### Screening of crystals of space group C2/m that contain oxygen for a wanted minimum direct gap

Which of 14 crystals of space group C2/m that contain oxygen has a minimum direct gap of 4.773 eV, within 0.100 eV, is determined with PBE0@PBE in GPAW 26.7.0, the minimum direct gap being calculated for one candidate at a time. The geometries were taken from an earlier relaxation with PBE. Known values of the mean atomic mass are given for all candidates in the following table.

```
candidate,mean atomic mass (u)
ZnSnO3,46
CdSnO3,56
KLaPdO3,55
Mg3CdO4,31
Hf2In2O7,64
LuAlO3,50
In2Ge2O7,44
TaNbO5,51
NaAuO2,63
Ga2O3,37
Zn2As2O7,36
Na2CO3,18
Si3GeO8,24
ZnSiO3,28
```

The choice is guided by earlier results for crystals of space group C2/m that contain oxygen, in which those with a higher mean atomic mass mostly have a smaller minimum direct gap.

1. The search starts with Na2CO3, giving 6.495 eV.
2. This is too high, so a crystal with a higher mean atomic mass is taken next: Ga2O3, with 37 u. It gives 4.418 eV.
3. Linear estimation from the last two results gives a mean atomic mass of about 34 u. The nearest remaining candidate, Zn2As2O7 (36 u), is calculated and gives 4.724 eV.

With this result, the search is concluded. This crystal meets the target.